At which biaxial strain in the (0001) plane does the mean nearest-neighbour distance of SiGe (P3m1) reach 2.4035 Å, within 0.0010 Å? We answered this with calculations using PBEsol in VASP 6.6.1. Calculations are available only at 0, +1, +2 and +3 %, so the answer is limited to these settings.

The first run, at 0 %, gives 2.3814 Å. The value so far is too low, and since stretching a crystal usually moves its atoms apart, the next run moved to +1 %, which gave 2.3891 Å. A linear estimate from the last two runs points to about +2.9 %. We used +3 %, as near to this as possible, and found 2.4041 Å. The result falls within the tolerance, so no further runs are needed. In total the search took three runs.